Which of 8 crystals of three elements has a maximum zone-centre phonon frequency without LO shift of 626.41 cm⁻¹ within 10.00 cm⁻¹? To answer this, the maximum zone-centre phonon frequency without LO shift was calculated candidate by candidate using PBEsol in VASP 6.6.1. The candidates and their known values of mean atomic mass are given in the table below.

```
candidate	mean atomic mass (u)
NbAlCu2 (Heusler)	61.75
LiInC (P6_3/mmc)	44.59
NiSnC (half-Heusler)	63.14
Ru2Mo3N5 (P-6m2)	56.00
LiInO (P4/mmm)	45.92
Zn2CdSe3 (I-4m2)	80.01
Y3TiN4 (Cmmm)	46.33
B3P2N (Imm2)	18.06
```

Among crystals of three elements, a higher mean atomic mass has mostly gone with a lower maximum zone-centre phonon frequency without LO shift in earlier results, and the selection was made accordingly.

The search starts with Zn2CdSe3, which gives 217.15 cm⁻¹.

Since the value falls short of the target, Y3TiN4 was taken next because of its lower mean atomic mass of 46.33 u. The result is 626.71 cm⁻¹.

This crystal is the one sought, and the search ends after two runs.